Using r2SCAN in VASP 6.6.1, I look for the biaxial strain in the (010) plane at which the in-plane stress of Sc3Al4GaN8 (Cm) equals -5.887 GPa, within 0.600 GPa. You can choose among -2, -1, +1 and +2 %, since these are the settings at which runs can be done.

Starting at +2 %, I obtain 6.271 GPa. The value so far is too high. Since more stretching needs more tensile stress, I know which side to search on, and I try -1 % next. It gives -2.899 GPa. A straight line through the last two runs reaches the target at about -2.0 %. The nearest setting available is -2 %, and it gives -5.621 GPa. Close enough: the search finishes here, after three runs in total.